The question was at which biaxial strain in the (0001) plane the mean nearest-neighbour distance of Zn3Ga2O6 (R3m) reaches 1.971 Å, to within 0.001 Å. I've tried to answer it with PBE calculations in VASP. The calculations can only be run at -1, 0, +1 and +2 %.

I started at +1 %, which gave 1.990 Å.

So far the value had come out too high. As stretching a crystal usually moves its atoms apart, the sensible next step was −1 %, and that run gave 1.971 Å.

That falls within the tolerance, so no further runs were needed.